On finding a specified transverse speed of sound among crystals of space group R-3m

The question is which of 14 crystals of space group R-3m has a transverse speed of sound of 2.36 km/s, within 0.10 km/s. The transverse speed of sound is calculated for one candidate at a time with LDA in CP2K 2026.2.

The mean nearest-neighbour distance of each candidate is known from earlier calculations and is listed in the following table.

| candidate | mean nearest-neighbour distance (Å) |
|---|---|
| NiO | 2.03 |
| Al3GaH12 | 1.71 |
| Cd2TeS | 2.79 |
| GaAlN2 | 2.04 |
| Hg2SeS | 2.74 |
| CaGe2 | 2.68 |
| CsLaTe2 | 3.34 |
| Cd2SeS | 2.73 |
| InAlN2 | 2.13 |
| Sn2TeS | 2.93 |
| SiSn | 2.52 |
| SnSb2Te2Se2 | 2.94 |
| YAlN2 | 2.18 |
| Ge2SeS | 2.68 |

Earlier results for crystals of space group R-3m show that those with a larger mean nearest-neighbour distance mostly have a lower transverse speed of sound. This guides the choice of the next candidate.

SiSn is calculated first and gives 2.48 km/s. Too high a result calls for a larger mean nearest-neighbour distance. The candidate CaGe2, at 2.68 Å, gives 2.86 km/s. The rule of thumb fails for CaGe2, whose result moved away from the target. Factors other than the mean nearest-neighbour distance evidently contribute, and further candidates are examined. Since the value is too high, the search moves to a larger mean nearest-neighbour distance and takes Cd2TeS (2.79 Å), which yields 2.04 km/s. Joining the two most recent results by a straight line indicates a mean nearest-neighbour distance of about 2.75 Å. Among those left, Hg2SeS (2.74 Å) lies nearest and gives 1.60 km/s. Contrary to expectation, the calculation for Hg2SeS moves the result away from the target. The mean nearest-neighbour distance is therefore not decisive by itself. The search is continued. Being below the target, the result points to a crystal with a smaller mean nearest-neighbour distance. For Cd2SeS, with 2.73 Å, the calculation gives 2.31 km/s. With this result the search among the crystals is complete, after five runs.